The question was at which biaxial strain in the (010) plane the band gap of MgGeN2 (P2_1/c) would reach 2.425 eV, within 0.010 eV. Calculations with PBEsol in GPAW were used to answer it. No settings other than -2, -1, 0, +1 and +2 % could be used for the runs.

At 0 %, the first calculation yielded 2.373 eV.

The value was too low. Since one run alone did not indicate the direction, a second one followed at -2 %, giving 2.453 eV.

A straight line through the last two runs reached the target at about -1.3 %. The nearest available setting was -1 %, which gave 2.419 eV.

The result was therefore close enough to the target of 2.425 eV, and no further runs were made.